Among 11 crystals of space group C222, we look for one with a maximum zone-centre phonon frequency without LO shift of 812.0 cm⁻¹, to within 9.0 cm⁻¹. Each candidate is calculated in turn with MACE-MPA-0+D3(BJ), using MACE. Before choosing, we list the mean nearest-neighbour distance of each candidate, which earlier calculations have already provided.

| candidate | mean nearest-neighbour distance (Å) |
|---|---|
| Ge2SnO6 | 1.77 |
| Ti2SnO6 | 1.83 |
| Ti2GeO6 | 1.78 |
| Zr2HfSiO8 | 1.93 |
| Zr3TiO8 | 2.03 |
| Ge2CO6 | 1.55 |
| Al2InAs3 | 2.49 |
| Hf2GeO6 | 1.83 |
| Zr3GeO8 | 2.00 |
| Zr2HfSnO8 | 2.08 |
| Zr3HfO8 | 2.08 |

For crystals of space group C222, earlier results suggest that where the mean nearest-neighbour distance is larger, the maximum zone-centre phonon frequency without LO shift is mostly lower. That points us toward the next candidate. For Ge2CO6, the first candidate, the maximum zone-centre phonon frequency without LO shift is 1081.0 cm⁻¹. Too high. The next candidate, Zr2HfSiO8, has a larger mean nearest-neighbour distance of 1.93 Å and gives 813.3 cm⁻¹. This is the crystal we were looking for, and the search ends here.